**Which strain along [100] under uniaxial stress gives TaW (Cmmm) the right density**

We want to find the strain along [100] under uniaxial stress at which TaW (Cmmm) has a density of 18.51 g/cm³, give or take 0.02 g/cm³. To get there, we run PBEsol in VASP 6.6.1. We can only run it at -3, -1.5, 0, +1.5 and +3 %, so those are the settings to pick from.

Starting at +3 %, we get 18.14 g/cm³. We know that stretching a crystal usually lowers its density. With the current value too low, the sensible next step is +1.5 %, and that gives 18.24 g/cm³. A linear estimate based on the last two runs says about -2.6 %. The nearest setting we have is -3 %, giving 18.51 g/cm³. So we're within the tolerance, and that ends the search.

All the runs we just went through are collected below, in the order they were made.

<table>
<tr><th>strain (%)</th><th>density (g/cm³)</th></tr>
<tr><td>3</td><td>18.14</td></tr>
<tr><td>1.5</td><td>18.24</td></tr>
<tr><td>-3</td><td>18.51</td></tr>
</table>